**Tuning the mean nearest-neighbour distance of HfTiGe2 (Amm2) by biaxial strain in the (001) plane**

Goal: find the biaxial strain in the (001) plane at which HfTiGe2 (Amm2) has a mean nearest-neighbour distance of 2.72 Å, within 0.01 Å. We use PBE calculations in CP2K 2026.2. Values are available at 0, +1, +2 and +3 %. Other settings have no entries.

Run 1 is at 0 %. The result is 2.67 Å.

Because stretching a crystal usually moves its atoms apart, a value that is too low calls for a move to +2 %. The run with +2 % gives 2.72 Å.

This is within the tolerance. The search ends here.